**Films that contain magnesium selected by surface energy**

Which of 8 films that contain magnesium has a surface energy of 1.65 J/m², to within 0.05 J/m²? The surface energy is obtained candidate by candidate from r2SCAN+D4 calculations in the unnamed code.

Earlier calculations give the mean nearest-neighbour distance of each candidate, as listed in the following table.

```
candidate	crystal structure	film	mean nearest-neighbour distance (Å)
MgZnO2(110)	P4/mmm	12.7 Å	2.107
Mg2Zn3Te5(010)	R3m	4.4 Å	2.611
MgF2(110)	rutile	16.4 Å	1.953
MgO(11-20)	wurtzite	9.9 Å	1.932
MgCdS2(11-20)	P3m1	8.1 Å	2.418
Mg3ZnO4(110)	P4/mmm	4.2 Å	2.095
MgCdHg3S5(100)	Imm2	8.3 Å	2.462
MgZn4O5(100)	C2/m	4.3 Å	1.870
```

For films that contain magnesium, previous results show a lower surface energy in most cases where the mean nearest-neighbour distance is larger. This relation directs the search.

Calculated first, MgF2(110) has a surface energy of 0.87 J/m².

The value lies below the target. The search therefore moves to MgZn4O5(100), with a smaller mean nearest-neighbour distance of 1.870 Å, and obtains 2.39 J/m².

Following a straight line through the two most recent results leads to a mean nearest-neighbour distance near 1.910 Å. The next candidate is therefore MgO(11-20), at 1.932 Å, giving 1.63 J/m².

This crystal is therefore the one sought, and the search ends.